**Screening films with (11-20) faces by electron affinity**

Question: which of the 8 films with (11-20) faces reaches an electron affinity of 3.1 eV, within 0.1 eV? It is answered by calculating one candidate at a time with PBE in CP2K. Given data: the band gap of every candidate, taken from earlier calculations.

| candidate | crystal structure | film | band gap (eV) |
|---|---|---|---|
| AlInTeC(11-20) | R3m | 7.2 Å | 0.666 |
| Cd4SbPCl2(11-20) | – | 9 Å, Sb at the surface | 0.626 |
| MgCd2O3(11-20) | P3m1 | 8.7 Å | 0.920 |
| Sc2Al5N7(11-20) | – | 11 Å, Sc at the surface | 2.152 |
| Si3Sn(11-20) | P3m1 | 6.1 Å, H-capped | 2.058 |
| ZnCdTe2(11-20) | R3m | 9.0 Å | 1.553 |
| Ge2SnTe2Se(11-20) | P3m1 | 6.3 Å | 0.624 |
| LaCuO2(11-20) | R-3m | 7.7 Å | 2.198 |

To choose the next candidate, use the trend seen earlier for films with (11-20) faces: those with a larger band gap mostly have a smaller electron affinity. The first candidate is Cd4SbPCl2(11-20), with an electron affinity of 4.4 eV. The result lies above the target, so MgCd2O3(11-20), whose band gap is larger at 0.920 eV, is tried. It gives 4.6 eV. Contrary to expectation, the value for MgCd2O3(11-20) lies further from the target. Clearly more than band gap matters, so the search goes on. Since the value is too high, the search moves to a larger band gap. The choice is ZnCdTe2(11-20) (1.553 eV), which gives 3.7 eV. A straight line through the last two results puts the target at a band gap of about 1.975 eV. Of the crystals left, Si3Sn(11-20) comes nearest (2.058 eV) and gives 3.1 eV. This is the crystal that was looked for, so the search ends here.